At which share of Mg replaced by Ca does the electronic permittivity of MgSe (zinc blende) reach 4.73, within 0.04? I answered this with PBEsol calculations in the unnamed code. I have 0, 16.7, 66.7, 83.3 and 100 % to choose from when setting up runs, and nothing in between.

At 16.7 % the result is 4.66.

The result is too low. I made a second run at 0 % to find the direction, and it gives 4.76.

This meets the target of 4.73 within the tolerance, and I stopped after two runs.

For exactly 4.73, interpolation between the runs gives about 5.0 %.